## Which biaxial strain in the (001) plane gives AlB7N8 (Cm) the wanted volume per atom

To find the biaxial strain in the (001) plane at which the volume per atom of AlB7N8 (Cm) is 6.837 Å³, within 0.020 Å³, I ran a series of calculations with GFN1-xTB in tblite. I should add that I can only run the calculations at 0, +1, +2 and +3 % and at nothing in between.

My starting point was 0 %, and the result there was 6.519 Å³.
Since the value was too low and stretching a crystal usually gives it more volume, the sensible next step was +2 %. It gave 6.730 Å³.
A linear estimate from the last two runs gives roughly +3.0 %, and since +3 % is the nearest available setting, I ran that and obtained 6.839 Å³.
Since this lies within the tolerance, the search was complete after three runs.